The task was to determine at which biaxial strain in the (001) plane Na2Mg5Sn3 (I4/mmm) has a volume per atom of 25.931 Å³ to within 0.020 Å³. I answered it with PBEsol runs in SIESTA. I can only run calculations at the following settings: 0, +0.75, +1.5 and +2.25 %.

I began with a run at 0 %, which gave 25.603 Å³. At this point the result is too low. I know that stretching a crystal usually gives it more volume, so the next setting to try is +1.5 %. It gave 25.925 Å³. The result lies within the tolerance of the target, so no further runs are needed.